The question addressed is which share of Si replaced by Al gives CoNi3Si4 (R3) a lattice parameter c of 7.77 Å to within 0.01 Å. The answer comes from a series of PET-OMat-S calculations in UPET 0.3.1. Calculations are limited to a fixed set of settings, namely 0, 6.25, 12.5 and 25 %.

The search begins at 12.5 %, where the calculation gives 7.83 Å.

This is too high, and a single run does not show which way the setting should move, so a second run follows at 6.25 %. It gives 7.77 Å. This meets the target within the allowed tolerance, and the search ends with two runs in total.